Looking through crystals that contain germanium for the formation energy we are after

The search runs over 14 crystals that contain germanium. The target formation energy is -2.4014 eV/atom, within 0.1000 eV/atom. One candidate at a time gets a PBEsol calculation in VASP. Earlier calculations already give the mean nearest-neighbour distance for each candidate. The table shows them.

| candidate | mean nearest-neighbour distance (Å) |
|---|---|
| LaCuGe (P6_3/mmc) | 2.709 |
| GePb3C2 (Cm) | 2.373 |
| Si4Ge5C (R3m) | 2.268 |
| MnAgGe (I4/mmm) | 2.490 |
| MgGeSbAs (P-4) | 2.564 |
| ZrHfSiGeO8 (P2) | 1.788 |
| HfGeO3 (I4/m) | 1.913 |
| Na3Fe3GeO8 (P2/m) | 2.014 |
| SrCuAgGe2 (I-4m2) | 2.686 |
| Ti2Ni2Si3Ge (Pm) | 2.400 |
| HfV2GeO8 (P-4m2) | 1.904 |
| GeSn2Pb (P-4m2) | 2.740 |
| SiGe3O8 (C2) | 1.700 |
| Ti2Nb2Si3Ge (Pmm2) | 2.556 |

Among crystals that contain germanium, earlier results link the two properties. A larger mean nearest-neighbour distance mostly comes with a higher formation energy. That guides the next choice. We start with Na3Fe3GeO8. The result is -1.5247 eV/atom. Too high. We move to ZrHfSiGeO8, whose mean nearest-neighbour distance is smaller at 1.788 Å. That gives -2.9743 eV/atom. Fit a line through the two latest results. It suggests a mean nearest-neighbour distance of roughly 1.877 Å. Among the rest, HfV2GeO8 is closest with 1.904 Å. That gives -2.3516 eV/atom. That is close enough to the target. This crystal is the one, and it took three runs to find.